Finding the strain along [0001] under uniaxial stress that gives NbAl10W (R-3) the wanted mean nearest-neighbour distance

We look for the strain along [0001] under uniaxial stress at which NbAl10W (R-3) has a mean nearest-neighbour distance of 2.7255 Å, within 0.0030 Å, and run PET-OMat-S calculations in UPET 0.3.1 to find it. The workflow accepts only -2, -1, 0, +1 and +2 % as settings, so the answer has to come from this list.

At 0 %, the first calculation yields 2.7407 Å. The current value is too high. Physics tells us that stretching a crystal usually moves its atoms apart. On that basis we pick -2 % next and get 2.7123 Å. A straight line through the last two runs reaches the target at about -1.1 %. The nearest available setting is -1 %, which gives 2.7259 Å. The result falls within the tolerance, and we stop after three runs.